The question is simple to state: what biaxial strain in the (001) plane gives Zr3HfO8 (P-4m2) a volume per atom of 11.59 Å³, to within 0.02 Å³? Calculations with PBE in ABINIT 10.8.3 provide the answer. I can only run the calculation at the following settings: -0.8, 0, +0.8 and +1.6 %.

I start with a run at 0 % and obtain 11.45 Å³. My result is too low at this point. Since stretching a crystal usually gives it more volume, the next setting should be +1.6 %. It gives 11.75 Å³. The linear estimate from the last two runs puts the target at about +0.75 %. The nearest setting I can use is +0.8 %, and there I get 11.60 Å³. This is within the tolerance, so the search ends here.

The table below lists all the runs I have just described, in the order in which I made them.

```
strain (%),volume per atom (Å³)
0,11.45
1.6,11.75
0.8,11.60
```